This entry records a search over biaxial strain in the (001) plane for Al4GaP5 (I-4m2). The target is a minimum direct gap of 2.369 eV, within 0.010 eV, and each run is an HSE06 calculation in VASP 6.6.1. Before these calculations I relaxed the structures with PBE. The available runs cover -1, -0.5, 0, +0.5 and +1 % and nothing in between.

My first calculation is at 0 %. It gives 2.427 eV. Since the result is too high and one point gives no direction, I add a run at −0.5 %. It gives 2.479 eV. From a straight line through the last two runs I expect the target near +0.56 %, so I go to +0.5 %, the closest available. The result is 2.364 eV. This result meets the target within the tolerance, and three runs were enough.